Target: a band gap of 7.21 eV within 0.20 eV, among 9 crystals that contain oxygen. Each candidate is calculated in turn with r2SCAN in the unnamed plane-wave code. The structures used here are those relaxed with r2SCAN+rVV10. The mean atomic mass of each candidate is already known:

```
candidate,structure,mean atomic mass (u)
MgGeSn4O6,Pmm2,56
CO2,Pbcn,15
HfNb2GeO8,Pmm2,47
MoO3,P2_1/m,36
ZnSn3O4,P4mm,61
HfTa2GeO8,Pmm2,62
CaO,rock salt,28
ZnMoO4,C2/c,38
AgPbBrO,P4/nmm,103
```

In earlier results for crystals that contain oxygen, the band gap is mostly smaller where the mean atomic mass is higher. Candidates are chosen accordingly. For HfNb2GeO8, the first candidate, the band gap is 0.00 eV. This is too low, so a crystal with a lower mean atomic mass comes next: CO2, with 15 u. It gives 7.35 eV. This crystal meets the target 7.21 eV within the tolerance and ends the search after two runs.